### Search over biaxial strain in the (001) plane for a wanted density of SnF4 (I4/mmm)

For SnF4 (I4/mmm), the biaxial strain in the (001) plane was sought at which the density equals 5.238 g/cm³, within 0.020 g/cm³. The answer was obtained from r2SCAN+D3(BJ) calculations in GPAW 26.7.0. The settings at which runs are possible are limited to -1.6, -0.8, 0, +0.8 and +1.6 %.

A value of 5.058 g/cm³ was obtained from the first run, at 0 %.

It is known that stretching a crystal usually lowers its density. With the current value too low, the search was therefore moved to -1.6 %, where 5.225 g/cm³ was found.

With this result the target of 5.238 g/cm³ is reached within the tolerance, and the search was ended after two runs.